### Crystals of two elements screened for a wanted refractive index

We searched 8 crystals of two elements for one with a refractive index of 3.60, within 0.07. Each candidate was calculated in turn with LDA in Quantum ESPRESSO 7.5. The structures used here had been relaxed with PBE+D3(BJ).

We list below the band gap of each candidate. The values come from earlier calculations.

| candidate | structure | band gap (eV) |
|---|---|---|
| AuI | P4_2/ncm | 1.20 |
| ZnCl2 | R-3m | 3.89 |
| MoSe2 | P6_3/mmc | 0.68 |
| WSe2 | P6_3/mmc | 0.81 |
| WS2 | P6_3/mmc | 0.81 |
| AlCl3 | C2/m | 4.85 |
| AuBr | P4_2/ncm | 1.35 |
| MoS2 | P6_3/mmc | 0.69 |

Among crystals of two elements, a larger band gap mostly goes with a lower refractive index, according to earlier results. This trend guided the search.

The first calculation, for AuBr, gives 2.58.

The value is too low. The next candidate, MoSe2, has a smaller band gap of 0.68 eV and gives 3.81.

The value is too high. The next candidate, AuI, has a larger band gap of 1.20 eV and gives 2.83.

The result falls short of the target. MoS2, with its smaller band gap of 0.69 eV, gives 3.60.

The result lies within the tolerance. This crystal is the one sought for a target of 3.60, found after four runs.